Which of 9 crystals of space group Imm2 that contain nitrogen has a Young's modulus of 307.19 GPa, within 10.00 GPa? The Young's modulus is calculated with PET-OMat-S in UPET, one candidate at a time. Earlier calculations give the volume per atom of each candidate:

| candidate | volume per atom (Å³) |
|---|---|
| TiSnP2N6 | 13.58 |
| ZrHfNbN3 | 11.62 |
| AlIn4AsN4 | 16.90 |
| Ga5AsP3N | 19.28 |
| Al5AsP3N | 18.73 |
| In5AsP3N | 24.57 |
| Ta5NbN6 | 11.57 |
| Ta5CrC3N3 | 11.49 |
| W7MoN8 | 10.27 |

Earlier results for crystals of space group Imm2 that contain nitrogen show that those with a larger volume per atom mostly have a lower Young's modulus. This guides the choice of candidate.

TiSnP2N6 comes first. Its Young's modulus is 187.68 GPa.

Too low. Next comes W7MoN8, with a smaller volume per atom of 10.27 Å³. Result: 512.87 GPa.

A straight line through the last two results puts the target at a volume per atom of about 12.36 Å³. ZrHfNbN3 comes nearest among those left, at 11.62 Å³, and gives 312.75 GPa.

The result lies within the tolerance, so this is the crystal being sought.